Finding the share of S replaced by P that gives YS (rock salt) the wanted volume per atom

We looked for the share of S replaced by P at which the volume per atom of YS (rock salt) comes to 21.23 Å³, give or take 0.08 Å³. All runs were done with SevenNet-0 in SevenNet. We only have calculations at 0, 25, 50, 75 and 100 %, so those are the settings to choose from.

A first calculation at 25 % comes out at 21.63 Å³. This is too high. A single run can't tell us which way to move, so the next run is at 50 %, giving 22.03 Å³. A straight line through the last two runs reaches the target at about 0 %. The nearest available setting is 0 %, which gives 21.27 Å³. That counts as a match for the target, and the search ends here after three runs.